### Finding the share of N replaced by C that gives ZrN (rock salt) the wanted volume per atom

Using the unnamed code with PBEsol, I looked for the share of N replaced by C at which the volume per atom of ZrN (rock salt) came to 12.013 Å³, allowing a deviation of 0.050 Å³. I was limited to runs at 0, 25, 50, 75 and 100 %, so no intermediate settings were tried.

The first run, at 100 %, gave 12.720 Å³.

The result from the first run, made at an end setting, was too high. Because no setting existed past that end, the search could only continue in one direction, and 50 % gave 12.256 Å³.

From a linear estimate based on the last two runs, the target lay at about 24 %. I used 25 %, the nearest setting available, and got 12.020 Å³.

That matched the target of 12.013 Å³ within the tolerance, so I stopped.